**Screening crystals that contain silicon by entropy at 298 K**

The task is to find, among 11 crystals that contain silicon, a crystal whose entropy at 298 K is 24.2 J/(K·mol of atoms) within 0.4 J/(K·mol of atoms). Each candidate is calculated in turn with PBEsol, using VASP 6.6.1.

Earlier calculations give the volume per atom of each candidate:

| candidate | structure | volume per atom (Å³) |
|---|---|---|
| Ba2Si | Pnma | 36.9 |
| Si7Sn | P-4m2 | 21.6 |
| ZrNiRuSi2 | I-4m2 | 14.3 |
| SnSiO4 | I4_1/amd | 10.7 |
| VSi2 | P6_422 | 12.5 |
| TiSi2 | Fddd | 13.8 |
| Ru4Si3Ge | R3 | 13.2 |
| SiS2 | P4_12_12 | 21.4 |
| WSi2 | P6_222 | 13.3 |
| LuCu2Si2 | I4/mmm | 14.8 |
| MgSiAsP | I2_12_12_1 | 22.0 |

The choice of candidate rests on a trend from earlier results for crystals that contain silicon. Those with a larger volume per atom mostly show a higher entropy at 298 K. The calculation for SiS2, the first candidate, gives 24.9 J/(K·mol of atoms). The result is too high. With a smaller volume per atom of 14.3 Å³, ZrNiRuSi2 is next and gives 25.4 J/(K·mol of atoms). The rule of thumb fails for ZrNiRuSi2, whose result moved away from the target. The volume per atom is therefore not the only thing that counts. We are above the target, so the next crystal should have a smaller volume per atom. Ru4Si3Ge fits, with 13.2 Å³, and gives 23.9 J/(K·mol of atoms). Its value matches the target of 24.2 J/(K·mol of atoms) within the tolerance, so this is the crystal we were looking for.